# Finding the share of Sb replaced by As that gives MgAgSb (half-Heusler) a chosen mean nearest-neighbour distance

We searched for the share of Sb replaced by As that gave MgAgSb (half-Heusler) a mean nearest-neighbour distance of 2.693 Å, within 0.003 Å. The calculations used PBEsol in VASP. The available settings were 0, 25, 50, 75 and 100 %. No others could be used.

First we tried 50 %. That gave 2.733 Å. The value lay above the target. One run could not tell us which way to move. At 0 %, we got 2.801 Å. A straight line through the last two runs reached the target at about 79 %. The nearest available setting was 75 %. It gave 2.698 Å. The last step went the right way but not far enough. The next run was at 100 %. It gave 2.684 Å. Results for the neighbouring settings 75 % and 100 % bracketed the target of 2.693 Å. Neither was close enough. The best was 75 %, with 2.698 Å. A straight line between the two results hit the target at about 84 %. No setting was found.